**Density of GaBP2 (P3m1) as a function of biaxial strain in the (0001) plane: locating a target value**

Using GPAW 26.7.0 with LDA, a series of runs is made to locate the biaxial strain in the (0001) plane at which the density of GaBP2 (P3m1) matches 3.784 g/cm³ to within 0.020 g/cm³. The available runs are restricted to 0, +1.2, +2.4 and +3.6 %.

A first calculation at 0 % returns 3.820 g/cm³.

The value so far is too high. Since stretching a crystal usually lowers its density, the next setting lies on the side this indicates, and +1.2 % gives 3.743 g/cm³.

The search ends without a match. Settings 0 % and +1.2 % are neighbours, and their results bracket the target of 3.784 g/cm³, yet both fall outside the tolerance. Of the two, 0 % comes closest, with 3.820 g/cm³, and linear interpolation puts the target at roughly +0.6 %.